This memo describes a search for the share of Co replaced by Ni at which Hf3Co2Si3 (Cmcm) has a lattice parameter a of 3.842 Å, within 0.001 Å. Each run is a calculation with SevenNet-l3i5 in SevenNet 0.13.0. Calculations can be run only at the following settings: 0, 25, 50, 75 and 100 %.

The first run, at 75 %, gives 3.846 Å. Since the result is too high and the direction is not known from a single run, we try 100 %. This gives 3.843 Å. With this result inside the tolerance, the search for 3.842 Å is complete after two runs.